# Films with (110) faces and their work functions: finding a match

The question is which of 10 films with (110) faces has a work function of 4.634 eV, within 0.050 eV. We calculate the work function with vdW-DF-cx in SIESTA 5.4.2, one candidate at a time.

The table below lists the mean nearest-neighbour distance for every candidate, taken from earlier calculations.

| candidate | crystal structure | film | mean nearest-neighbour distance (Å) |
|---|---|---|---|
| Al(110) | fcc | 11.4 Å | 2.83 |
| NiPt(110) | P4/mmm | 5.7 Å | 2.57 |
| FeCoPt2(110) | – | 8 Å, Co at the surface | 2.55 |
| HfRu(110) | CsCl type | 6.8 Å | 2.73 |
| GaBi(110) | zinc blende | 6.7 Å | 2.78 |
| V2MnCo(110) | P4/mmm | 6.1 Å | 2.39 |
| Si2Sn(110) | I4/mmm | 4.7 Å | 2.66 |
| MnFePt2(110) | – | 8 Å, Mn at the surface | 2.65 |
| YBi(110) | rock salt | 11.0 Å | 3.08 |
| PtRu(110) | P4/mmm | 9.5 Å | 2.65 |

The choice is guided by earlier results for films with (110) faces, in which a larger mean nearest-neighbour distance mostly came with a smaller work function. For the first run we take GaBi(110) and get 4.078 eV. The result is below the target, so we pick a crystal with a smaller mean nearest-neighbour distance, namely NiPt(110) at 2.57 Å, and get 5.142 eV. Fitting a straight line through the last two results gives a mean nearest-neighbour distance near 2.67 Å. We pick Si2Sn(110), at 2.66 Å, the nearest one left, and get 4.152 eV. Since that's too low, we look for a smaller mean nearest-neighbour distance. For MnFePt2(110) the mean nearest-neighbour distance is 2.65 Å, and the result is 4.644 eV. That meets the target of 4.634 eV within the tolerance, so this crystal is the answer. The search took four runs.